Which of 11 crystals of three elements has a band gap of 0.8 eV, within 0.1 eV? The band gap is calculated with vdW-DF2 in SIESTA, one candidate at a time. The calculations start from structures already relaxed with PBEsol.

The table gives the mean atomic mass, already known, for every candidate.

```
candidate  structure  mean atomic mass (u)
Al2Pd9Ge       P-3m1                    90
HfNbO4        Pmn2_1                    56
Fe3Co4Ni5     P4/mmm                    58
Si5GeN8           Pm                    23
KVTe2            R3m                    86
In2Ge2O7        C2/m                    44
HfTi3Se8        Cmmm                    79
ZnCr2O4       spinel                    33
TiSi3C4         P3m1                    23
GaAgSe2        I-42d                    84
Si6Ge7Sn          R3                    57
```

For crystals of three elements, earlier results show that the band gap is mostly smaller when the mean atomic mass is higher, so the next candidate is chosen with that in mind.

The first candidate is ZnCr2O4, and its band gap comes out as 1.1 eV. The result is too high. Next is In2Ge2O7, whose mean atomic mass is higher at 44 u, and it gives 1.8 eV. The result for In2Ge2O7 moved away from the target, against the rule of thumb, so mean atomic mass is not all that counts. The search goes on. Since the value is too high, Si6Ge7Sn follows, with its higher mean atomic mass of 57 u. The result is 0.8 eV. This crystal is the one that was looked for, so the search ends here.